# Candidates from crystals of four elements with a required Young's modulus

This search goes through 10 crystals of four elements to find one with a Young's modulus of 65 GPa within 5 GPa. The calculations use SevenNet-l3i5 in SevenNet 0.13.0, one crystal at a time. For each candidate, the formation energy is already known from previous calculations. The values are:

```
candidate             formation energy (eV/atom)
MgZnPI (Pc)                               -0.563
Sc3AlCd2O8 (R-3m)                         -2.714
MgZn8SnO10 (P-4)                          -1.477
HfGe2SnO8 (Cmm2)                          -2.041
MgZnAl4O8 (Cm)                            -2.657
Co2NiRuSi8 (P2/m)                         -0.439
Mn2Ni4HgSi (R-3m)                         -0.159
Al2Ga2InP5 (Imm2)                         -0.466
ZrHfCO (P3m1)                             -1.734
Zn2AlInO5 (P6_3/mmc)                      -1.906
```

Among crystals of four elements, a higher formation energy has mostly gone together with a lower Young's modulus in earlier results. The search uses this as a guide.

1. Starting with ZrHfCO, we obtain a Young's modulus of 172 GPa.
2. The result lies above the target. We therefore move to a higher formation energy and calculate Mn2Ni4HgSi (-0.159 eV/atom), which yields 65 GPa.

Since this is within the tolerance of the target, no further crystals need to be examined.